**Finding the biaxial strain in the (001) plane that gives Na3CuO2 (Ibam) a chosen band gap**

The question now is at which biaxial strain in the (001) plane the band gap of Na3CuO2 (Ibam) reaches 1.39 eV, to within 0.01 eV. I answer it with PBEsol calculations in VASP. My calculations are limited to the following settings: -2.4, -1.6, -0.8 and 0 %.

At -2.4 % I obtain 1.47 eV. My first run used a setting at one end of the range, and the value came out too high. That leaves settings on one side only, so I try -0.8 % next, which gives 1.29 eV.

Drawing a straight line through the last two results, I expect the target near -1.69 %. I take the closest available setting, -1.6 %, and get 1.38 eV. That is within the tolerance, so I stop here.